### Finding the share of Ba replaced by Sr at which Ba2H3Se6N (P-62m) reaches a set volume per atom

Goal: a volume per atom of 23.4 Å³ for Ba2H3Se6N (P-62m), within 0.1 Å³, by adjusting the share of Ba replaced by Sr. All runs use PET-MAD-S 1.6+D3(BJ) in UPET 0.3.1. The workflow only runs at a fixed set of settings, so I can choose among 0, 25, 50, 75 and 100 % and no other values.

The run at 100 % comes first and gives 21.3 Å³. Run one was made at the extreme setting and fell short of the target. With the remaining settings all on one side, 75 % came next. Its result was 21.9 Å³. Moving the same way again, I run at 50 %, since the last step did not go far enough. The result is 22.6 Å³. A linear estimate from the last two runs puts the target near 21 %, so I run at 25 %, the closest setting available. It gives 23.1 Å³. From the last two runs, a linear estimate gives roughly 10 %. I use 0 %, as close as the settings allow, and get 23.8 Å³. Between the neighbouring settings 0 % and 25 % the result passes 23.4 Å³, but it lands within the tolerance at neither. The nearest result is 23.1 Å³, at 25 %. A straight-line estimate places the target at about 14 %.

The following table gives the complete sequence of runs, in the order I ran them.

\begin{tabular}{lr}
\hline
share replaced (\%) & volume per atom (Å³) \\
\hline
100 & 21.3 \\
75 & 21.9 \\
50 & 22.6 \\
25 & 23.1 \\
0 & 23.8 \\
\hline
\end{tabular}